Which of 8 crystals that contain potassium has a minimum direct gap of 5.103 eV, within 0.200 eV? To answer this, candidates are calculated one after another using MS2 in GPAW. Earlier calculations give the following values of mean nearest-neighbour distance for the candidates.

| candidate | structure | mean nearest-neighbour distance (Å) |
|---|---|---|
| KSrCO3F | P-6m2 | 1.830 |
| KClO3 | R3m | 1.778 |
| CsK2Bi | Heusler | 3.812 |
| K3BrCl2 | P-6m2 | 3.184 |
| KAuSe | Cmcm | 2.734 |
| KF | rock salt | 2.659 |
| KSnP | P6_3mc | 2.822 |
| KLaSe2 | R-3m | 3.105 |

Previous results show a tendency, within crystals that contain potassium, for a larger mean nearest-neighbour distance to go with a smaller minimum direct gap. This informs the order in which candidates are examined. A first calculation, for KF, returns 6.619 eV. With the value above the target, a candidate with a larger mean nearest-neighbour distance is needed, and K3BrCl2 (3.184 Å) gives 5.048 eV. This crystal is therefore the one being looked for.